Using PBE in CP2K, we calculate the substitution energy of 12 point defects in crystals that contain arsenic one at a time until one reaches 0.97 eV, within 0.08 eV.

The next table collects the change in volume per atom for each candidate, as found in earlier calculations.

\begin{tabular}{lrrr}
\hline
candidate & crystal structure & defect & change in volume (\%) \\
\hline
RbSn2AsBr2 & P-6m2 & Cl-doped, cell of 24 atoms & -0.896 \\
Ge3As4 & I-43d & Al-doped, cell of 28 atoms & -1.172 \\
VBi2AsO8 & I-4 & Pb-doped, cell of 24 atoms & 0.342 \\
Al3As2P & I-4m2 & Sn-doped, cell of 30 atoms & 1.805 \\
In3AsPN & P3m1 & C-doped, cell of 24 atoms & -0.297 \\
RuAs2 & Pnnm & Sn-doped, cell of 24 atoms & 2.003 \\
NiAsSe & P2\_13 & P-doped, cell of 24 atoms & -1.622 \\
Ga3AsP2 & P3m1 & S-doped, cell of 24 atoms & 1.638 \\
Al2SbAs & P-4m2 & Te-doped, cell of 32 atoms & 2.021 \\
Na3AsS4 & I-43m & Sn-doped, cell of 32 atoms & 1.086 \\
AlInBAs3 & P3m1 & Hg-doped, cell of 24 atoms & -1.152 \\
Ga3Sb2As & P3m1 & Sn-doped, cell of 24 atoms & 2.886 \\
\hline
\end{tabular}

Earlier results on point defects in crystals that contain arsenic point to a trend: where the change in volume per atom is larger, the substitution energy is mostly higher. This trend guides the choice.

For Sn-doped Na3AsS4, our first candidate, the substitution energy is 0.45 eV. Too low. A larger change in volume per atom should help, so we try Te-doped Al2SbAs (2.021 %) and get 0.98 eV. Te-doped Al2SbAs meets the target with 0.98 eV, after two runs.